Among 14 films that contain phosphorus, the search looks for one with an electron affinity of 5.36 eV, within 0.04 eV. Each candidate is calculated separately with LDA in CP2K. The crystal structures were relaxed beforehand with a different method, r2SCAN.

Earlier calculations provide the band gap for the candidates as follows.

| candidate | crystal structure | film | band gap (eV) |
|---|---|---|---|
| In3SbAsP(010) | Cm | 6.5 Å | 0.42 |
| ZnSiP2(110) | I-42d | 5.7 Å | 0.27 |
| AlGa3P2N2(010) | Cm | 8.8 Å | 1.34 |
| AlGa3PN3(010) | Cm | 8.3 Å | 1.19 |
| In3P2N(11-20) | P3m1 | 7.9 Å | 0.67 |
| In5AsP3N(010) | Imm2 | 4.1 Å | 0.41 |
| In3As2P(100) | Imm2 | 4.3 Å | 1.61 |
| AlInP2(100) | P-4m2 | 14.0 Å | 0.91 |
| Ga2InP3(110) | Cmc2_1 | 3.9 Å | 2.11 |
| Al2InP3(100) | Imm2 | 7.9 Å | 1.45 |
| In5Sb3P2(100) | Imm2 | 4.4 Å | 1.31 |
| Ga5As2P3(100) | C2 | 17.5 Å | 1.00 |
| Ga5Sb2As2P(11-20) | R3m | 8.2 Å | 0.86 |
| Mg2PCl(11-20) | P-6m2 | 13.4 Å | 1.03 |

Earlier results for films that contain phosphorus show that those with a larger band gap mostly have a smaller electron affinity. The search uses this to choose the next candidate.

1. Calculation of Mg2PCl(11-20) comes first and gives 4.13 eV.
2. Since the value is below the target, a crystal with a smaller band gap is chosen next. This is In5AsP3N(010), at 0.41 eV, and it gives 4.76 eV.
3. To raise the result, the search moves to a smaller band gap, choosing ZnSiP2(110) (0.27 eV). Its result is 5.36 eV.

This crystal is the one that was looked for, and the search ends after three runs.